### Choice of share of Ti replaced by Sn to reach a specified volume per atom for BaTiS3 (P4mm)

The question addressed here is which share of Ti replaced by Sn gives BaTiS3 (P4mm) a volume per atom of 22.7 Å³, to within 0.3 Å³. Runs are carried out with PBEsol in VASP 6.6.1. It should be borne in mind that the workflow permits runs at 0, 25, 75 and 100 % alone.

A first calculation at 0 % returns 21.6 Å³. Next is 25 %, which gives 22.5 Å³. It was chosen because the first run, at an extreme of the range, gave a value below the target, so only one side of the range was left to search. That lies within tolerance of the target of 22.7 Å³, and the search stops after two runs.